For Ti2SnPb3O9 (Cm), we look for the strain along [001] under uniaxial stress at which the density comes to 7.390 g/cm³ within 0.006 g/cm³. All runs use MACE-MPA-0 and are done in MACE. Runs can be done at -3, -2, -1 and 0 %, but not at any setting in between or beyond.

The search begins at 0 %, with a result of 7.355 g/cm³.

Physics helps here: stretching a crystal usually lowers its density. As the current value is too low, we move to −2 %. The result is 7.431 g/cm³.

Drawing a straight line through the last two points puts the target near −0.9 %, so we run at −1 %, the closest setting available, and get 7.393 g/cm³.

That meets the target of 7.390 g/cm³. The search is complete after three runs.